Among 14 films that contain cadmium, the one with an electron affinity of 3.04 eV, within 0.08 eV, is sought. The electron affinity is calculated for one candidate at a time with LDA in VASP 6.6.1. Prior to these calculations, all structures had been relaxed with PBEsol.

For each candidate, the band gap has been obtained in earlier calculations. These values are collected in the table below.

```json
[
  {"candidate": "Cd2SnO4(010)", "crystal structure": "Pbam", "film": "5.0 Å", "band gap (eV)": 0.899},
  {"candidate": "CdGeAs2(110)", "crystal structure": "I-42d", "film": "6.3 Å", "band gap (eV)": 0.311},
  {"candidate": "CdSnO3(0001)", "crystal structure": "R-3", "film": "20.0 Å", "band gap (eV)": 1.359},
  {"candidate": "CdSnTeSe(11-20)", "crystal structure": "R3m", "film": "8.5 Å", "band gap (eV)": 0.577},
  {"candidate": "Cd5Se2S3(11-20)", "crystal structure": "R3m", "film": "8.4 Å", "band gap (eV)": 1.437},
  {"candidate": "BaCdAsF(100)", "crystal structure": "P4/nmm", "film": "10.9 Å", "band gap (eV)": 0.790},
  {"candidate": "CdPbF4(001)", "crystal structure": "–", "film": "8 Å, Cd at the surface", "band gap (eV)": 3.529},
  {"candidate": "CdSe(10-10)", "crystal structure": "wurtzite", "film": "14.9 Å", "band gap (eV)": 0.919},
  {"candidate": "SrCdF4(11-20)", "crystal structure": "R-3m", "film": "7.9 Å", "band gap (eV)": 3.924},
  {"candidate": "CdCN2(110)", "crystal structure": "I-42d", "film": "3.4 Å", "band gap (eV)": 2.487},
  {"candidate": "ZnBe2CdTe3Se(010)", "crystal structure": "Cm", "film": "10.3 Å", "band gap (eV)": 1.883},
  {"candidate": "Cd5Te4Se(010)", "crystal structure": "R3m", "film": "4.5 Å", "band gap (eV)": 1.862},
  {"candidate": "ZnCdSe2(11-20)", "crystal structure": "R3m", "film": "8.3 Å", "band gap (eV)": 1.486},
  {"candidate": "ZnCd2SeS2(100)", "crystal structure": "I-4m2", "film": "4.1 Å", "band gap (eV)": 1.856}
]
```

Candidates were chosen with reference to earlier results for films that contain cadmium, which show that a larger band gap mostly goes with a smaller electron affinity. The first candidate is CdCN2(110), for which an electron affinity of 3.27 eV is obtained. As the value exceeds the target, a candidate with a larger band gap is chosen, namely CdPbF4(001) (3.529 eV), which yields 4.06 eV. For CdPbF4(001), the deviation from the target increased rather than decreased, indicating that the band gap does not fully account for the result. The search proceeds nonetheless. Since the value is too high, the search moves to a larger band gap. For SrCdF4(11-20), with 3.924 eV, 3.09 eV is obtained. This crystal is thus the one sought, and no further candidates were calculated. In total, three runs were made.